Here is our question. At which strain along [001] under uniaxial stress does the transverse strain of Ta3Si2Ge4 (C222) reach 0.22 %, within 0.04 %? We answer it with PET-MAD-S 1.6 calculations in UPET. Keep in mind that only a few settings are available. They are -2, -1, +1 and +2 %.

Let us start with +1 %. The result is -0.20 %. The current value is too low. Here the physics helps, since a crystal that is stretched in one direction usually shrinks across it. The next setting is therefore -1 %. It gives 0.22 %. This result is within the tolerance. No more runs are needed.